# Setting the minimum direct gap of CSO (R3m) by pressure

We want the pressure at which CSO (R3m) has a minimum direct gap of 5.96 eV, give or take 0.02 eV. I used HSEsol in VASP 6.6.1 to find it. Before these calculations, the structures were relaxed with HSE06+D3. The runs are limited to 0, 0.5, 1 and 2 GPa.

The first run, at 0 GPa, gives 6.32 eV. My first run sat at the very end of the available settings. Its value came out too high. So the search can only move in one direction. I ran 1 GPa next. The result is 6.15 eV. A linear estimate through the last two runs points to about 2.12 GPa. 2 GPa is the nearest setting available, and it gives 5.96 eV. That result meets the target within the tolerance. No further runs are needed.